### Selection of crystals of space group I-4 that contain oxygen by band gap

The question addressed here is which of 12 crystals of space group I-4 that contain oxygen has a band gap of 8.3 eV, within 0.2 eV. The band gap is calculated for one candidate at a time with GLLB-SC in GPAW. Prior to these calculations, the structures were relaxed with PBEsol.

The candidates and their known values of the mean atomic mass are presented in the following table.

```
candidate	mean atomic mass (u)
GaPO4	27
Zr2HfTiO8	45
ZrHf2TiO8	52
AlPO4	20
LiGeBO4	22
ZnSO4	27
SnSiO4	35
AlBiO4	50
BPO4	18
Hf2SiGeO8	49
CdSO4	35
Zr2HfGeO8	47
```

Earlier results for crystals of space group I-4 that contain oxygen show that those with a higher mean atomic mass mostly have a smaller band gap, and this tendency guides the choice of candidates. Starting with CdSO4, the calculated band gap amounts to 6.9 eV. This result is too low, so a crystal with a lower mean atomic mass is taken next: GaPO4, whose mean atomic mass is 27 u. It gives 8.4 eV. This crystal thus satisfies the condition of the search, which ends here.